### Searching among crystals of two elements for a crystal with a chosen band gap

Calculations at the mBJ level in VASP are used here to find, one by one, which of 11 crystals of two elements has a band gap of 1.9 eV, within 0.2 eV. Relaxation of the structures had been done with r2SCAN before this step. The table gives the known mean atomic mass of every candidate.

```
candidate          mean atomic mass (u)
AlO (I4/mmm)                      21.49
SiO2 (C222_1)                     20.03
Au2O3 (Fdd2)                      88.39
RuSb2 (Pnnm)                     114.86
PbTe (NiAs type)                 167.40
Zn3As2 (P4_2/nmc)                 69.20
Cs2O (R-3m)                       93.94
HfO2 (I4_1/amd)                   70.16
LiN3 (C2/m)                       12.24
CdTe (wurtzite)                  120.00
In2O3 (Ia-3)                      55.53
```

For crystals of two elements, earlier results indicate that band gap mostly falls where mean atomic mass is higher. The search uses this to pick candidates.

For the first candidate, RuSb2, the band gap comes out at 0.2 eV. Since the result is too low, Au2O3 is chosen next for its lower mean atomic mass of 88.39 u, and it gives 1.9 eV. Here the result is within the tolerance around the target 1.9 eV, so this is the crystal sought.